### Biaxial strain in the (0001) plane as a control parameter for the minimum direct gap of Ba2NF (P-3m1)

The aim was to identify the biaxial strain in the (0001) plane at which Ba2NF (P-3m1) has a minimum direct gap of 1.55 eV, within 0.01 eV. To this end, PBE calculations were carried out with Quantum ESPRESSO. The available settings are restricted to 0, +1.5, +3 and +4.5 %.

The first calculation, performed at 0 %, yielded 1.67 eV.

The first run sat at the edge of the available settings and exceeded the target. The search therefore moved inward to +1.5 %, where the result was 1.64 eV.

The direction of the last step was correct, but a larger change was needed. At +3 %, a value of 1.60 eV was found.

A linear estimate based on the last two results places the target near +4.9 %. The closest available setting is +4.5 %, at which 1.55 eV was obtained.

This result agrees with the target within the tolerance, so that no further runs were required.